The aim is to find the biaxial strain in the (0001) plane at which the density of MnCr2Sb3 (P-3m1) reaches 7.70 g/cm³, within 0.01 g/cm³. Calculations with PBEsol in VASP are used to answer this. Runs can be performed at -1, -0.5, 0, +0.5 and +1 %, and at no settings in between.

Starting from +1 %, the first result is 7.50 g/cm³. At this point the result is too low. It is known that stretching a crystal usually lowers its density. This points the search toward +0.5 %, where the value is 7.55 g/cm³. From the last two runs, a linear estimate puts the target at about −1.00 %. The closest setting available is −1 %, and there the result is 7.70 g/cm³. This is within the tolerance of the target, so the search ends here.